The goal is the biaxial strain in the (010) plane that brings the strain normal to the plane of SrHfRu4Si4 (C2/m) to -0.66 %, with a tolerance of 0.10 %. The runs use PET-MAD-S 1.6 in UPET 0.3.1. We can run calculations only at -1.6, -0.8, +0.8 and +1.6 %.

The first run, at -0.8 %, gives 0.73 %.
Because a crystal that is stretched in a plane usually gets thinner across it, a result that is too high points to +1.6 % as the next setting. That run gives -1.41 %.
The last two runs, joined by a straight line, point to roughly +0.76 %. At +0.8 %, the nearest available setting, the result is -0.63 %.
With the result inside the tolerance around the target of -0.66 %, the search finishes after three runs.